**Which of the crystals that contain tungsten has the wanted mean nearest-neighbour distance: work so far**

Among 11 crystals that contain tungsten, we want one with a mean nearest-neighbour distance of 2.712 Å, accepting a deviation of up to 0.030 Å. The candidates are run one by one with r2SCAN in VASP.

To guide the choice, the table gives the mean atomic mass of every candidate, which we already have.

```
candidate  structure  mean atomic mass (u)
NbW2            Fmmm                153.53
W2SiGe          Pmm2                117.10
CrW3O12         I4mm                 49.72
W3S7O2          Cmmm                 67.33
AlWMo2          Imm2                100.68
Ba2CaWO6       Fm-3m                 59.46
Ta4NbW3C4         Pm                118.02
WS3           P4/nmm                 70.00
HfWO5         Pmn2_1                 63.19
WSiO4           Pmm2                 45.99
TaVWN3          Amm2                 76.29
```

Earlier results for crystals that contain tungsten show that those with a higher mean atomic mass mostly have a larger mean nearest-neighbour distance. We use this to guide the choice of candidates. For the first candidate, TaVWN3, the result is 2.151 Å. Too low. We therefore moved to a higher mean atomic mass and took NbW2, with 153.53 u. It yields 2.723 Å. The result lies close enough to 2.712 Å, which makes this crystal the one we wanted. The search ended after two runs.